Searching crystals that contain tin for a chosen Debye temperature

We look for a crystal among 10 crystals that contain tin with a Debye temperature of 373.89 K, to within 20.00 K. Each candidate is calculated separately, using MACE-MPA-0+D3(BJ) in MACE 0.3.16. The table below lists the mean atomic mass of each candidate, which is already known.

```
candidate  structure  mean atomic mass (u)
SiGe2SnO8       Imm2                 35.00
SiGeSn2O8       Cmm2                 38.84
SiGeSn2O8       Pmmm                 38.84
TiSnPb2O6      Fm-3m                 67.70
Si2SnCO8        Imm2                 26.24
SnSiO4            C2                 35.13
ZnSnO3          P2/c                 46.42
SrCaSn2O6      Fm-3m                 46.11
Mg4TiSnO8       P2/m                 27.98
Hf2GeSnO8         Pm                 56.36
```

To choose the next candidate, the workflow relies on earlier results for crystals that contain tin: in these, a higher mean atomic mass mostly comes with a lower Debye temperature.

The first candidate is Mg4TiSnO8, and its Debye temperature comes out as 684.57 K. The target lies below this result, so the search continues with ZnSnO3, which has a higher mean atomic mass of 46.42 u. It yields 365.74 K. This is the crystal the search was looking for.